Problem: find a crystal among 12 crystals of three elements with an effective electron mass of 0.43 mₑ, within 0.03 mₑ. Method: calculate the effective electron mass with LDA in GPAW 26.7.0, candidate by candidate. Before these calculations, the structures had been relaxed with PBEsol.

The band gap of the candidates, from earlier calculations, is as follows.

```
candidate,structure,band gap (eV)
NaBiO3,R-3,1.220
ScAlO3,R32,4.302
LiAg3S2,Ibam,1.395
Cs2PtCl6,Fm-3m,1.864
Ga4InP5,I-4,1.436
Cd6SeS5,P3m1,0.561
Al6AsP5,P3m1,1.221
LiGaO2,I4_1/amd,3.273
ScAgO2,P6_3/mmc,2.229
ZnGeO2,Pm,1.677
YInO3,R3c,2.617
LuGaO3,R3c,3.371
```

The choice is guided by earlier results for crystals of three elements, in which a larger band gap mostly comes with a larger effective electron mass.

1. For the first candidate, Cs2PtCl6, the calculation gives 0.78 mₑ.
2. The value exceeds the target, which points to a crystal with a smaller band gap. NaBiO3 has 1.220 eV, and its calculation gives 0.34 mₑ.
3. From a straight line through the two latest results, we expect the target near a band gap of 1.352 eV. The nearest remaining candidate is LiAg3S2, with 1.395 eV, which gives 0.29 mₑ.
4. This runs against the rule of thumb: LiAg3S2 takes us further from the target. Other factors besides the band gap play a part, so the search goes on. To bring the value up, we pick a crystal whose band gap is larger: ZnGeO2, at 1.677 eV. The result is 0.44 mₑ.

Since this result lies within the tolerance, this crystal is the one sought.